## Finding the pressure that gives ZrO2 (fluorite) a chosen lattice parameter a

Calculations with rigid-ion Morse in LAMMPS 22 Jul 2025 are used to answer one question: at which pressure does ZrO2 (fluorite) reach a lattice parameter a of 5.0598 Å, within 0.0020 Å? The available settings are limited to 0, 1.5, 3 and 6 GPa. Other settings cannot be computed.

At 0 GPa, the starting point, the value comes out as 5.0929 Å.
Here the result is too high. Since pressure usually shortens the lattice parameters, we can tell where to look rather than guess. The next run uses 1.5 GPa, and it yields 5.0846 Å.
Following the straight line through the last two runs leads to about 6.0 GPa. So the next run is at 6 GPa, which yields 5.0610 Å.
This meets the target of 5.0598 Å within the tolerance. The search took three runs.